**Volume per atom of MoSe2 (P6_3/mmc) as a function of biaxial strain in the (0001) plane**

Question: at which biaxial strain in the (0001) plane does the volume per atom of MoSe2 (P6_3/mmc) reach 19.131 Å³, within 0.040 Å³? The answer is obtained from LDA calculations in Quantum ESPRESSO. Calculations are available only at -1.5, -0.75, 0, +0.75 and +1.5 %.

An initial calculation at 0 % gives 19.338 Å³. It is known that stretching a crystal usually gives it more volume. As the value so far is too high, the search continued with -1.5 %. The result was 18.918 Å³. The straight line through the previous two results meets the target at roughly -0.74 %, so the next run is at -0.75 %, the closest setting available. It gives 19.128 Å³. This meets the target within the tolerance. No further runs were made.

All runs described above are listed below in the order in which they were carried out.

| strain (%) | volume per atom (Å³) |
|---|---|
| 0 | 19.338 |
| -1.5 | 18.918 |
| -0.75 | 19.128 |